Here, 12 crystals that contain oxygen are candidates. One of them should have a lattice thermal conductivity at 300 K of 13.7 W/(m K), within 1.0 W/(m K). The candidates are calculated one by one with PBEsol, using GPAW.

Earlier work provides transverse speed of sound for each candidate, as listed in the following table.

```
candidate                 transverse speed of sound (km/s)
BAsO4 (I-4)                                          3.395
GeSnO4 (Cmmm)                                        4.037
SnO2 (rutile)                                        3.605
LuBO3 (R-3c)                                         3.093
Ba2ZnWO6 (Fm-3m)                                     2.855
KTaO3 (cubic perovskite)                             4.282
CeO2 (fluorite)                                      3.345
SrO (rock salt)                                      3.417
AlBO3 (R-3c)                                         6.306
GeO2 (rutile)                                        4.681
ZrO2 (P4_2/nmc)                                      3.516
Si2As2O (Cmc2_1)                                     2.829
```

Earlier results for crystals that contain oxygen show that those with a higher transverse speed of sound mostly have a higher lattice thermal conductivity at 300 K. This is used to guide the choice.

First, AlBO3 is calculated. The result is 41.6 W/(m K). This is too high. So a crystal with a lower transverse speed of sound is taken next: GeO2, with 4.681 km/s. It gives 43.5 W/(m K). The result for GeO2 does not follow the rule of thumb. It is further from the target. More than the transverse speed of sound must matter. The search continues. Since the value exceeds the target, a crystal with a lower transverse speed of sound is chosen next. This is Si2As2O, at 2.829 km/s, which gives 12.6 W/(m K). From a straight line through the last two results, about 2.895 km/s is expected for the transverse speed of sound. Ba2ZnWO6 is nearest among those left, with 2.855 km/s. It gives 4.2 W/(m K). The rule of thumb fails for Ba2ZnWO6. Its result lies further from the target. The transverse speed of sound alone is not enough. The search proceeds. As the value is below the target, SrO is chosen next for its higher transverse speed of sound of 3.417 km/s, and it gives 12.8 W/(m K). This crystal meets the requirement. The search is finished after five runs.